Finding the biaxial strain in the (001) plane at which BaCaTi2O6 (P4/mmm) reaches a chosen minimum direct gap

Calculations with PBEsol in VASP 6.6.1 are used to find out which biaxial strain in the (001) plane brings the minimum direct gap of BaCaTi2O6 (P4/mmm) to 1.916 eV, to within 0.007 eV. No settings other than 0, +1.5, +3 and +4.5 % can be used in the calculations.

At 0 %, the first calculation gives 2.064 eV. Since the first result was too high and it came from the setting at the very end of the range, the search had to move in the only direction left. This led to +3 %, which gave 1.977 eV. The last two results suggest, using a straight line, that the target lies at about +5.1 %. The run at +4.5 %, the nearest available setting, gives 1.915 eV. The result is within the tolerance, so the search is complete after three runs.